### The transverse strain of Au (fcc) as a function of strain along [110] under uniaxial stress

The question is which strain along [110] under uniaxial stress gives Au (fcc) a transverse strain of −0.56 %, within 0.10 %. Runs at several settings with EAM in LAMMPS answer it. For reference, the available settings are -2.4, -1.2, +1.2 and +2.4 %, and no others.

A first run is made at −2.4 %. The result is 1.03 %. The value so far is too high. Since a crystal that is stretched in one direction usually shrinks across it, the next run moves to −1.2 %, which gives 0.51 %. From the last two runs, a linear estimate gives roughly +1.3 %. The next run is at +1.2 %, the nearest available setting, with a result of −0.51 %. This lies within the tolerance, so the search ends after three runs.